### A search over crystals of two elements for a chosen value of Fermi velocity

Among 10 crystals of two elements, we look for one with a Fermi velocity of 4.4 ×10⁵ m/s, within 0.1 ×10⁵ m/s. The Fermi velocity is calculated with SOGGA in VASP for one candidate after another.

Below is the volume per atom of each candidate, taken from earlier calculations.

```
candidate     structure  volume per atom (Å³)
Nb3Ru             Fm-3m                 16.10
CoSn          NiAs type                 16.27
Nb3W              Fm-3m                 16.80
TaNb3             Fm-3m                 17.42
Ta3W              Fm-3m                 16.99
CoNi3        Cu3Au type                 10.29
TiPd               Pmma                 14.95
In2Pt      antifluorite                 21.34
NbSi               Cmcm                 14.99
AgPt             P4/nmm                 15.48
```

To choose the next candidate, we use a trend seen in earlier results for crystals of two elements: where the volume per atom is larger, the Fermi velocity is mostly higher as well. Starting with Ta3W, we obtain 6.5 ×10⁵ m/s. Since we are above the target, we choose a crystal with a smaller volume per atom. TiPd, at 14.95 Å³, gives 3.0 ×10⁵ m/s. A linear estimate from the last two results points to a volume per atom of about 15.77 Å³. Of those left, AgPt is nearest at 15.48 Å³. It gives 4.1 ×10⁵ m/s. Since we are below the target, we choose a crystal with a larger volume per atom. Nb3Ru, at 16.10 Å³, gives 5.4 ×10⁵ m/s. With four runs completed, the search has found nothing, and it is worth seeing why it stops. The rule guiding the search, applied to the results so far, calls for a volume per atom between 15.48 Å³ and 16.10 Å³ when aiming at 4.4 ×10⁵ m/s. No untried candidate falls between those values. The closest we came was 4.1 ×10⁵ m/s, for AgPt.